### Searching crystals of space group C2/m for a target minimum direct gap

Using r2SCAN+D3(BJ) in VASP, candidates from 10 crystals of space group C2/m are calculated one after the other until one has a minimum direct gap within 0.1 eV of 1.9 eV. No relaxation was part of these runs. The structures had already been relaxed with PBE+D3(BJ). Candidates and their known mean atomic mass:

| candidate | mean atomic mass (u) |
|---|---|
| BiSbSe3 | 114 |
| Bi4Se3S3 | 117 |
| InTe | 121 |
| SnSeS | 77 |
| CdHgCl4 | 76 |
| Bi2Sb4Te3Se6 | 117 |
| AgBiCl4 | 76 |
| Sn3Se2S4 | 71 |
| AgSbCl4 | 62 |
| Mg2SnBr6 | 72 |

For crystals of space group C2/m, past results show a higher mean atomic mass usually together with a smaller minimum direct gap. Candidates are picked accordingly. Starting with InTe, the result is 0.5 eV. With the value too low, SnSeS comes next for its lower mean atomic mass of 77 u, and it gives 1.3 eV. Since this falls short, a candidate with a lower mean atomic mass is chosen: AgSbCl4 (62 u), which returns 1.9 eV. Found it. This crystal meets the tolerance after three runs.